### Matching a required band gap within crystals of three elements

The task is to identify which of 10 crystals of three elements reaches a band gap of 3.88 eV within 0.04 eV. Calculations with PBE0 in VASP treat one candidate at a time. Before these calculations, all structures were relaxed with rev-vdW-DF2.

For all candidates, the mean atomic mass is already available, as listed below.

| candidate | structure | mean atomic mass (u) |
|---|---|---|
| CdSe4S | Pmn2_1 | 76.7 |
| Pb2SeS | Amm2 | 131.4 |
| Sn3Se5S | P3m1 | 87.0 |
| CaSe4S | Pmn2_1 | 64.7 |
| WMoSe4 | P-6m2 | 99.3 |
| MgSn3O4 | R3m | 55.6 |
| MoTeSe | P6_3mc | 100.8 |
| Sc4PbTe7 | P-3m1 | 106.7 |
| Al3Ga5N8 | Pmm2 | 33.9 |
| Sc4CdTe7 | P-3m1 | 98.8 |

Among crystals of three elements, a higher mean atomic mass mostly goes with a smaller value of band gap, according to earlier results. The search makes use of this. For WMoSe4, the first candidate, the calculation gives 2.13 eV. Too low a value calls for a lower mean atomic mass, so Al3Ga5N8 (33.9 u) follows. It gives 3.86 eV. With this result the search for a crystal matching 3.88 eV is complete.